Screening crystals with the spinel structure that contain oxygen by band gap

A band gap of 4.992 eV, within 0.200 eV, is sought among 9 crystals with the spinel structure that contain oxygen. The band gap of each candidate is obtained separately from an LDA calculation in FLEUR MaX-R8.1. Atomic positions and cells were taken from a prior relaxation with PBEsol.

The candidates are listed below together with their known mean atomic mass.

```
candidate	mean atomic mass (u)
ZnIn2O4	51.3
Sc2ZnO4	31.3
ZnGa2O4	38.4
KMo2O4	42.1
MgRh2O4	42.0
Mg2SiO4	20.1
ZnAl2O4	26.2
LiMo2O4	37.5
MgIn2O4	45.4
```

Earlier results for crystals with the spinel structure that contain oxygen point to a tendency for the band gap to be smaller when the mean atomic mass is higher, and the search makes use of this. The first candidate is KMo2O4, with a calculated band gap of 0.000 eV. As the result is too low, the search moves to a lower mean atomic mass and takes Mg2SiO4 (20.1 u), which comes out at 4.946 eV. With this the result falls inside the tolerance, which identifies the crystal that was looked for.